Problem: which of 10 crystals that contain silicon has a formation energy of −1.88 eV/atom within 0.10 eV/atom? The formation energy is calculated one candidate at a time with rSCAN in VASP.

For each candidate, the mean nearest-neighbour distance is available from earlier calculations. The values are these:

| candidate | structure | mean nearest-neighbour distance (Å) |
|---|---|---|
| ZrTi2VSi8 | Pmm2 | 2.497 |
| SiSn2Pb | R3m | 2.694 |
| SiGeO4 | I-4 | 1.641 |
| VRuSi | half-Heusler | 2.461 |
| TiSiO4 | I-4 | 1.647 |
| SiPbO4 | I-4 | 1.704 |
| Si3N4 | P6_3/m | 1.729 |
| Hf3Si5C8 | P-4 | 1.949 |
| WSi | WC type | 2.513 |
| Si4Sn5Pb7 | P3m1 | 2.750 |

Among crystals that contain silicon, a larger mean nearest-neighbour distance has in earlier results mostly gone with a higher formation energy. The choice of candidates follows this rule.

The first run, on Hf3Si5C8, yields −0.19 eV/atom. The result exceeds the target. The next candidate has a smaller mean nearest-neighbour distance: TiSiO4 (1.647 Å), giving −3.12 eV/atom. A straight line through the last two results puts the target at a mean nearest-neighbour distance of about 1.775 Å. Of the crystals left, Si3N4 comes nearest, with 1.729 Å, and gives −1.34 eV/atom. A linear estimate gives about 1.704 Å for the mean nearest-neighbour distance required. Among the candidates not yet calculated, SiPbO4 is closest at 1.704 Å. Its result is −1.81 eV/atom. This is the crystal sought. The search is complete after four runs.